**Screening crystals of space group Amm2 by volume per atom**

Here the question is which of 9 crystals of space group Amm2 reaches a volume per atom of 16.04 Å³, within 0.30 Å³. We answer it by calculating one candidate after another with LDA in the unnamed plane-wave code. The following table gives the known mean atomic mass of all candidates.

| candidate | mean atomic mass (u) |
|---|---|
| TaPb2BiO6 | 90.0 |
| CaMgCo4O8 | 30.6 |
| Hf2Ta3N5 | 97.0 |
| Cs2Nb2I3Br3 | 107.2 |
| YTi2CoH6 | 25.0 |
| Cu3Au3Sn2 | 127.4 |
| SrTaNb2O6 | 55.0 |
| Si4GeC3 | 27.6 |
| V6BC3 | 35.2 |

Earlier results for crystals of space group Amm2 show that those with a higher mean atomic mass mostly have a larger volume per atom, and this guides the choice of the next candidate.

The first candidate is SrTaNb2O6, and its volume per atom is 12.24 Å³.

To raise the result, the next candidate is TaPb2BiO6, whose mean atomic mass of 90.0 u is higher. It gives 15.93 Å³.

This matches the target of 16.04 Å³, and the search stops after two runs.